At which pressure does the mean nearest-neighbour distance of Mn (Fmmm) reach 2.4079 Å, within 0.0040 Å? Calculations with PBE in Quantum ESPRESSO are used to find it. The available settings are 0, 5, 10, 15 and 20 GPa, and runs at any other setting are not possible.

The first run, at 20 GPa, gives 2.3586 Å.

Pressure usually brings the atoms closer together. With the value too low, 15 GPa is the next setting, and it yields 2.3730 Å.

The last two results, joined by a straight line, reach the target at about 2.9 GPa. At 5 GPa, the nearest available setting, the result is 2.4085 Å.

This is within the tolerance, and the search ends after three runs.